Crystals of three elements with a prescribed density

This entry seeks, among 16 crystals of three elements, one with a density of 6.3 g/cm³, within 0.2 g/cm³. The density is calculated for one candidate at a time with rigid-ion Morse in LAMMPS.

Below, the candidates appear with their mean atomic mass, which is known in advance.

```
candidate  structure  mean atomic mass (u)
SiGe3O8        P-4m2                    31
MgZn6O7          R3m                    38
Li8TiO6       P6_3cm                    13
MgZn3O4        Pm-3m                    36
TiGeO4          Imm2                    31
MnSnO3           R3c                    44
Ti2Sn3O10    P-42_1m                    41
Ti3SiO8          R-3                    25
SrGeO3           R32                    42
TiSi3O8         P2/m                    22
Ti3SiO8         C222                    25
TiSiO4           I-4                    23
Al2SiO5         Pnnm                    20
Zr3TiO8       I4/mmm                    37
MgZnO2          Ama2                    30
Zr3SnO8         C2/m                    43
```

For crystals of three elements, earlier results show that the density is mostly higher where the mean atomic mass is higher. This rule guides which candidate comes next.

A first calculation, for Li8TiO6, yields 2.3 g/cm³. The value is below the target. A candidate with a higher mean atomic mass, MgZn6O7 at 38 u, gives 5.4 g/cm³. Since the result falls short of the target, MnSnO3 follows, its mean atomic mass being higher at 44 u. The result is 6.2 g/cm³. That value meets the target of 6.3 g/cm³, so this crystal is the one looked for.